### Search over shear strain between [1-100] and [11-20] for a target band gap in ZnCdTe2 (R3m)

The aim here is to find the shear strain between [1-100] and [11-20] at which the band gap of ZnCdTe2 (R3m) reaches 0.759 eV within 0.006 eV, using revPBE+D3(BJ) calculations in CP2K. Runs are available at 0, +1.12, +2.25 and +3.38 % and at no other settings, which means the setting in question can only be one of these.

Starting at +3.38 %, the calculation gives 0.744 eV. With the first run placed at an extreme setting and its result too low, the remaining choices all lay on one side of it. The search therefore continued with +2.25 %, and the result there was 0.775 eV. Although 0.759 eV falls between the results of the adjacent settings +2.25 % and +3.38 %, neither lies within the tolerance, so the search ends without a match. The best available setting is +3.38 %, giving 0.744 eV, and interpolating linearly between the two results gives about +2.8 %.